This part of the work searches over biaxial strain in its plane for SnPbO2 (single layer) until its maximum zone-centre phonon frequency without LO shift matches 482 cm⁻¹ to within 2 cm⁻¹, using PBE calculations in GPAW. The available settings are 0, +1, +2 and +4 %, and nothing in between can be run.

Starting from +2 %, we get 462 cm⁻¹. That is too low, and one run doesn't tell us which way to go, so we tried +4 % next. It gives 442 cm⁻¹. A straight line through the last two runs reaches the target at about 0.0 %. The nearest setting we can use is 0 %, which gives 482 cm⁻¹. This meets the target of 482 cm⁻¹ within the tolerance, and the search is finished.